At which share of Co replaced by Ge does the lattice parameter c of Co (hcp) reach 4.0369 Å, within 0.0009 Å? Calculations with MACE-MPA-0 in MACE can answer this. Runs were possible at a fixed set of settings only. These were 0, 2.78, 4.17 and 6.25 %.

We start at 6.25 %. The result is 4.0465 Å. With 4.17 %, the value is 4.0389 Å. This setting comes next because the first run, at one end of the range, gave a value that was too high. Only one side was left to try.

The value moved toward the target but stopped short. The next run, at 2.78 %, gives 4.0342 Å. No setting hits the target. 2.78 % and 4.17 % sit next to each other, and their results bracket 4.0369 Å. Both miss by more than the tolerance allows. 4.17 % comes closest, at 4.0389 Å. Drawing a straight line between them puts the target near 3.6 %.

Below is a list of every run, from first to last.

| share replaced (%) | c (Å) |
|---|---|
| 6.25 | 4.0465 |
| 4.17 | 4.0389 |
| 2.78 | 4.0342 |